At which pressure does the volume per atom of AlB3N4 (Imm2) come to 10.02 Å³, within 0.04 Å³? This is determined with PET-OMat-S+D3(BJ) in UPET. Calculations are available for 0, 0.5, 1, 1.5 and 2 GPa only.

The first calculation, at 0 GPa, results in 10.62 Å³. It is known that pressure lowers the volume per atom. As the current value is too high, 0.5 GPa is run next and gives 10.41 Å³. A straight line through the last two runs reaches the target at about 1.43 GPa. The nearest available setting, 1.5 GPa, gives 10.04 Å³. The target is thus met within the tolerance after three runs.